Sought: the pressure at which TaNb3As2N2 (Cm) has a volume per atom of 13.69 Å³, within 0.01 Å³. Calculations with PBEsol in VASP 6.6.1. Calculations can be run at 0, 1.5, 3 and 4.5 GPa and at no other settings.

At 0 GPa: 13.78 Å³. As pressure lowers the volume per atom, a value that is too high points to 1.5 GPa. That run gives 13.69 Å³. That matches 13.69 Å³ within tolerance, and the search stops here, after two runs.